Films with (11-20) faces screened by ionisation energy

We seek, among 14 films with (11-20) faces, one whose ionisation energy is 2.8 eV within 0.1 eV, calculating the ionisation energy of one candidate at a time with PBE+D3(BJ) in SIESTA 5.4.2. Structures: relaxed with PBE before these calculations.

The table lists the band gap of each candidate as obtained in earlier calculations.

```
candidate          crystal structure    film  band gap (eV)
Zn4CdTeS4(11-20)                 R3m   6.0 Å            2.1
In5As3P2(11-20)                  R3m   4.3 Å            1.8
LaAgO2(11-20)               P6_3/mmc   5.8 Å            2.2
ZnCdTe2(11-20)                  P3m1   9.0 Å            1.9
SrMg2N2(11-20)                 P-3m1   7.3 Å            0.6
Zn2SeS(11-20)                   P3m1   5.9 Å            2.8
Zn3CdS4(11-20)                  P3m1   3.9 Å            3.1
In4SbAs3(11-20)                 P3m1  11.1 Å            0.7
ZnS(11-20)                       R3m   7.7 Å            2.9
Al4C3(11-20)                    R-3m   8.4 Å            0.9
SiSnC2(11-20)                   P3m1   6.7 Å            0.7
AlIn4As3P2(11-20)                R3m   6.4 Å            0.7
Mg2ZnTe2S(11-20)                P3m1   8.7 Å            2.1
LiInTe2(11-20)                  P3m1   9.2 Å            1.1
```

Earlier results for films with (11-20) faces show that those with a larger band gap mostly have a higher ionisation energy. This guides the choice among the candidates. First candidate: In5As3P2(11-20), with an ionisation energy of 5.1 eV. The result exceeds the target. Next: SrMg2N2(11-20), whose band gap is smaller (0.6 eV). Result: 2.8 eV. The target is 2.8 eV, and this crystal meets it. Total: two runs.